This page tracks a search through 10 crystals of space group P3m1 for a density of 7.4 g/cm³ within 0.2 g/cm³, with each candidate calculated separately in VASP 6.6.1 at the LDA level. We already have the mean atomic mass for all candidates, and it is listed here.

| candidate | mean atomic mass (u) |
|---|---|
| Tl3CoAu | 174 |
| TaNbP2 | 84 |
| Sc2Al3GaN6 | 27 |
| GaB2AsN2 | 32 |
| CaZnSeS | 54 |
| ZrVSnC | 68 |
| Al3Ga5Sb3As2N3 | 62 |
| ZrTaCN | 75 |
| HfMnN2 | 65 |
| HfNbCr2Al2C2 | 57 |

Since earlier results for crystals of space group P3m1 show that those with a higher mean atomic mass mostly have a higher density, we let the mean atomic mass guide which candidate comes next. The first candidate is GaB2AsN2, and its density comes out as 5.3 g/cm³. Below target. The next choice is HfNbCr2Al2C2, with a higher mean atomic mass of 57 u. Its result is 7.4 g/cm³. This crystal therefore fulfils the search, which ends after two runs.